The search covers 15 crystals that contain cobalt, with the aim of finding a density of 9.3 g/cm³ (tolerance 0.3 g/cm³). Candidates were calculated one after another with PBEsol in GPAW.

Known values of the mean atomic mass for the candidates are as follows.

| candidate | structure | mean atomic mass (u) |
|---|---|---|
| TiCoP | half-Heusler | 45.92 |
| NbCoNiRu | Pmmm | 77.90 |
| FeCo | WC type | 57.39 |
| Fe3Co2Pt | P4/mmm | 80.08 |
| Ga6CoIr | Pmn2_1 | 83.69 |
| MnCo2Sb | Heusler | 73.64 |
| CoOs | CsCl type | 124.58 |
| CoCuRu2 | Pmm2 | 81.15 |
| CoSb2O6 | P4_2/mnm | 44.27 |
| FeCo2Pt | Pmm2 | 92.20 |
| Ti2CoNiO6 | R3 | 30.94 |
| CoNiPd2 | Cm | 82.62 |
| Co3Ge2Se2 | R-3m | 68.57 |
| TaVCo6 | P-6m2 | 73.19 |
| AlFeCoNi | I4/mmm | 50.11 |

Within crystals that contain cobalt, earlier results link a higher mean atomic mass to a higher density in most cases. The candidates were chosen on this basis.

The first candidate is NbCoNiRu, with a density of 10.2 g/cm³.

Too high. Moving to a lower mean atomic mass, the next candidate is TaVCo6 (73.19 u), which yields 11.0 g/cm³.

The result for TaVCo6 moved away from the target, contrary to the rule of thumb, so the mean atomic mass alone does not determine the outcome. The search was continued. Since the value exceeds the target, FeCo was taken next because of its lower mean atomic mass of 57.39 u. The result is 9.6 g/cm³.

This crystal meets the criterion, and the search stops here.